**ScInN2 (P2/m): volume per atom against share of Sc replaced by Al**

We search for the share of Sc replaced by Al that brings the volume per atom of ScInN2 (P2/m) to 11.1 Å³. The tolerance is 0.1 Å³. All runs use r2SCAN in VASP. The runs are limited to 0, 33.3, 66.7 and 100 %.

A run at 100 % comes first. It gives 10.5 Å³.

The first run sat at the edge of the available settings. Its value came out too low. All remaining candidates lie on one side, and 66.7 % is next. It yields 11.1 Å³. This falls within the tolerance of the target value, 11.1 Å³. The search ends after two runs.